Here we search for the share of Se replaced by Bi that brings the lattice parameter a of ZrTiSe4 (P2/m) to 6.1218 Å, to within 0.0300 Å. Each trial is a calculation with rVV10 in the unnamed plane-wave code. Only 0, 6.25, 12.5 and 25 % are available as settings for the runs, and any answer must be chosen from among them.

The first run is made at 12.5 % and gives a value of 6.3200 Å. This is too high, but from a single run we cannot yet tell which way to go, so we make a second run at 25 %. It gives 6.6285 Å. From a linear estimate based on the latest two runs, the target should be reached at about 4.5 %. We choose 6.25 % as the nearest setting and obtain 6.1676 Å. The value moved toward the target without reaching it, so we take a further step to 0 %. The result is 6.1008 Å. The result lies within the tolerance, which means the search is finished. Reaching 6.1218 Å took four runs. For a more precise answer, interpolation between the runs puts exactly 6.1218 Å at about 1.96 %.